Calculations with PBEsol, performed in VASP, are used to determine the pressure at which Ga3In2As4P (R3m) attains a lattice parameter c of 49.410 Å, to within 0.060 Å. The set of settings at which calculations were possible is limited to 0, 2, 4 and 6 GPa.

The starting point is 6 GPa, for which the calculation returns 49.029 Å. At this stage the result is too low. It is known that pressure usually shortens the lattice parameters, and the search therefore moves to 2 GPa. This setting gives 49.781 Å. On a linear estimate from the last two points, the target should be reached at roughly 4.0 GPa. At 4 GPa, the nearest setting available, the calculation gives 49.381 Å. The target is thus reached within the tolerance, and the search ends here.

The runs described above are collected in the following table, in the order in which they were carried out.

```
pressure (GPa)   c (Å)
6               49.029
2               49.781
4               49.381
```